Task: find which of 12 crystals that contain hafnium has a mean nearest-neighbour distance of 2.6385 Å within 0.0300 Å, calculating the mean nearest-neighbour distance with PET-OMat-S in UPET 0.3.1 for one candidate at a time. The table gives the known mean atomic mass for every candidate.

```
candidate	structure	mean atomic mass (u)
HfTi3C4	C2/m	46.3
HfFe2O4	spinel	50.6
HfMo2CN2	P3m1	68.4
Ba3Mg2Hf3Bi10	Amm2	171.4
HfGeO4	P-4m2	52.5
Hf2NiRu	P4/mmm	129.2
HfVGa4	Pmmm	84.7
Hf2V	P-3m1	136.0
HfVSe4	Cmmm	90.9
Hf2TiCN2	I4/mmm	74.1
Hf2Nb3	Fmmm	127.1
ZrHfAl2Pd2	P-62m	89.4
```

In earlier results for crystals that contain hafnium, mean atomic masses and mean nearest-neighbour distances mostly rise together, a higher mean atomic mass going with a larger mean nearest-neighbour distance. This guides the choice.

HfMo2CN2 comes first and yields 2.1755 Å. Too low. Next is Hf2Nb3, whose mean atomic mass is higher (127.1 u). Result: 2.8302 Å. The result is too high. ZrHfAl2Pd2, with the lower mean atomic mass of 89.4 u, follows and gives 2.6905 Å. A linear estimate places the target near a mean atomic mass of 75.4 u. Of the remaining candidates, Hf2TiCN2 (74.1 u) is closest and yields 2.2115 Å. Linear estimate from the last two results: mean atomic mass about 87.7 u. Closest remaining: HfVGa4 at 84.7 u, result 2.6218 Å. So this crystal is the one sought.